Screening crystals that contain aluminium for a target volume per atom

One of 12 crystals that contain aluminium is wanted whose volume per atom is 8.82 Å³ within 0.40 Å³. The volume per atom comes from MACE-MPA-0 runs in MACE, one crystal per run.

The mean atomic mass of each candidate is already known:

| candidate | mean atomic mass (u) |
|---|---|
| Al4Ni5Cu3 (P3m1) | 49.34 |
| Al2RuN3 (Pmmn) | 32.84 |
| Al4As2PN (Pmm2) | 37.84 |
| La2YAlO6 (Fm-3m) | 48.97 |
| Al3In2As3N2 (R3m) | 56.34 |
| AlCu2Ag2 (R3m) | 73.96 |
| Ta3AlRu2 (P4/mmm) | 128.66 |
| LaYAl2O6 (P-3m1) | 37.78 |
| Al2CoAg (P3m1) | 55.19 |
| Al2SiO5 (C2/c) | 20.26 |
| Ti2Al3Co (Pmm2) | 39.27 |
| Al3Ga3As4N2 (P3m1) | 51.48 |

Earlier results for crystals that contain aluminium show that those with a higher mean atomic mass mostly have a larger volume per atom. This guides the choice of candidates.

1. We start with Al3In2As3N2 and obtain 20.11 Å³.
2. The value exceeds the target, so the next candidate has a lower mean atomic mass. Al2SiO5, at 20.26 u, gives 8.70 Å³.

The crystal fits the target 8.82 Å³. The search is finished.